Dependence of the volume per atom of Zr3Si2 (P4/mbm) on biaxial strain in the plane normal to [001]

This search addresses the biaxial strain in the plane normal to [001] at which Zr3Si2 (P4/mbm) attains a volume per atom of 18.4 Å³ (tolerance 0.1 Å³), using the unnamed plane-wave code at the r2SCAN level. No settings other than -1.28, -0.84, 0, +3.35 and +4.79 % were available for the calculations.

At 0 %, a value of 18.7 Å³ is obtained. The current value was too high. Given that stretching a crystal usually gives it more volume, a run at −1.28 % was carried out, and 18.4 Å³ was found. With this value, the target of 18.4 Å³ is reached within the tolerance after two runs, and the search was stopped.